Co2Ge (P6_3/mmc): setting the lattice parameter a by pressure

For Co2Ge (P6_3/mmc), the question is which pressure gives a lattice parameter a of 3.923 Å, to within 0.002 Å. It is answered with PET-MAD-S 1.6 calculations in UPET 0.3.1. The choice of setting is confined to 0, 2, 4, 6 and 8 GPa.

Starting at 0 GPa gives 3.946 Å.

Current value: too high. As pressure usually shortens the lattice parameters, the search turns to 4 GPa, which returns 3.924 Å.

The result is close enough to the target, and no further runs are needed.